The aim is to find, among 14 crystals that contain zinc, a crystal whose minimum direct gap equals 2.3 eV to within 0.1 eV. Candidates are evaluated successively by PW91 calculations with Quantum ESPRESSO 7.5. The crystal structures entering these calculations had been optimized with PBEsol. The table below lists the previously known mean atomic mass of each candidate.

```
candidate    structure  mean atomic mass (u)
ScZnAlO4           R3m                  28.8
Zn8SeS7           P3m1                  51.7
Zn3Cd2S5           R3m                  58.1
MgZn3S4           P3m1                  43.6
ZnGa2O4         spinel                  38.4
TiZn2SnO6           R3                  39.3
Zn3Cd2Te5          R3m                 105.9
Zn3HgS4           P3m1                  65.6
MgZn2S3           P3m1                  41.9
ZnSe       zinc blende                  72.2
Zn3PbS4           P3m1                  66.4
MgZnSe2           P3m1                  61.9
ZnAl2O4         spinel                  26.2
LiNbZnO4        P4_122                  32.7
```

The choice of the next candidate is informed by earlier results for crystals that contain zinc, in which the minimum direct gap tends to be smaller where the mean atomic mass is higher.

1. We begin with MgZnSe2, for which the minimum direct gap comes out as 1.7 eV.
2. The value lies below the target. The next candidate, Zn8SeS7, has a lower mean atomic mass of 51.7 u and gives 1.6 eV.
3. For Zn8SeS7, the value departed from the target against expectation, so the mean atomic mass alone does not determine the outcome. The search proceeds nonetheless. With the result too low, ZnGa2O4 is selected for its lower mean atomic mass (38.4 u). Its calculated value is 2.8 eV.
4. A linear estimate places the target at a mean atomic mass of about 43.9 u. Among the candidates still available, MgZn3S4 (43.6 u) lies nearest and returns 2.3 eV.

Its result meets the target of 2.3 eV, so this is the crystal that was looked for.